We want to find the biaxial strain in the (0001) plane at which PbSbAsO6 (P-31c) has a strain normal to the plane of -2.449 %, to within 0.300 %. The calculations are done with PBEsol in VASP. In this protocol, the allowed settings are fixed to -2.4, -1.2, +1.2 and +2.4 %. Intermediate settings cannot be run.

Run 1 is made at -1.2 %. Result: 1.277 %. Known from physics: a crystal that is stretched in a plane usually gets thinner across it. With the current value too high, the search moves to +2.4 % and obtains -2.501 %. The target is reached within the tolerance after two runs, and the search is complete.